# Finding the biaxial strain in the (0001) plane that gives Hf3N2 (R3m) the wanted density

The question here is what biaxial strain in the (0001) plane brings the density of Hf3N2 (R3m) to 13.626 g/cm³, to within 0.020 g/cm³. Calculations with PBEsol in CP2K 2026.2 answer it. Calculations were possible at -0.75, 0, +0.75 and +1.5 %, and at no other settings.

Starting at 0 % gives 13.750 g/cm³. The value so far is too high. Since stretching a crystal usually lowers its density, the next run goes to +1.5 %, which gives 13.487 g/cm³.

The last two runs, joined by a straight line, hit the target at roughly +0.71 %. +0.75 % is the nearest setting I can use, and it gives 13.617 g/cm³. That meets the target of 13.626 g/cm³ within the tolerance. The search is finished.